## Step by step: reaching a chosen minimum direct gap in GeO2 (rutile) by changing the pressure

Here we search for the pressure that gives GeO2 (rutile) a minimum direct gap of 2.009 eV, with a tolerance of 0.040 eV, by running LDA calculations in FLEUR. The geometry of each crystal comes from an earlier relaxation with PBEsol, a separate method. Runs are available at 0, 5, 10 and 15 GPa and at no other settings.

We start at 0 GPa and get 1.511 eV. The value from the first run, made at the end of the range, is too low. The remaining settings all lie on one side, so 10 GPa comes next. It yields 2.010 eV. We are now close enough to the target of 2.009 eV, and the search is complete after two runs. If we interpolate between our runs, the setting that gives exactly 2.009 eV is about 9.98 GPa.